We search 8 crystals that contain thallium for one with an effective electron mass of 0.509 mₑ to within 0.010 mₑ, computing each candidate in turn with r2SCAN+rVV10 in the unnamed code. Earlier calculations give the band gap of each candidate:

\begin{tabular}{lrr}
\hline
candidate & structure & band gap (eV) \\
\hline
Y2TlCuS4 & Cmcm & 1.03 \\
Tl2SnCl6 & Fm-3m & 2.81 \\
TlF & rock salt & 2.21 \\
CsTl3Sn2Cl12 & P-4m2 & 2.88 \\
Tl2O & R-3m & 0.79 \\
CsTlSnCl6 & F-43m & 2.95 \\
HfTl4SnF12 & P-3m1 & 4.83 \\
Cs3TlSn2Cl12 & P-4m2 & 3.00 \\
\hline
\end{tabular}

For crystals that contain thallium, a larger effective electron mass has mostly been found together with a larger band gap, and the selection relies on this. The search begins with TlF. Its calculated effective electron mass is 0.274 mₑ. To raise the result, the search moves to a larger band gap with HfTl4SnF12 (4.83 eV), which gives 0.662 mₑ. This is too high, so a crystal with a smaller band gap follows: Cs3TlSn2Cl12, with 3.00 eV. It gives 0.513 mₑ. The search ends with Cs3TlSn2Cl12, whose result of 0.513 mₑ matches 0.509 mₑ after three runs.